Which of 16 single layers has an electron affinity of 1.4 eV, within 0.1 eV? The electron affinity is calculated with PBEsol in GPAW, one candidate at a time. Geometries come from a prior relaxation with PBE+D3(BJ). Values of the band gap, taken from earlier calculations, are listed for all candidates.

```
candidate   band gap (eV)
Zr2HfSe6              0.3
BaSnF4                4.2
In2Te5                1.0
ScInS3                0.7
TiSn2S6               0.5
HfS3                  0.9
ZrHfS4                1.0
ScBiS3                2.0
HfSnS4                0.2
Sc2CdSe4              1.2
LiHf2CuSe5            0.3
BiSbTeSe2             0.9
BiSbTe3               0.8
WS2                   2.0
SnO                   3.0
InSe                  1.6
```

Earlier results for single layers show that a larger band gap mostly goes with a smaller electron affinity. This guides the choice of candidates. First candidate: In2Te5. Its electron affinity comes out as 4.0 eV. The value lies above the target, so SnO is chosen for its larger band gap, 3.0 eV. It yields 2.5 eV. This is too high, so the next candidate has a larger band gap: BaSnF4, with 4.2 eV. It gives 1.5 eV. The result is within the tolerance. This crystal is the one sought, found after three runs.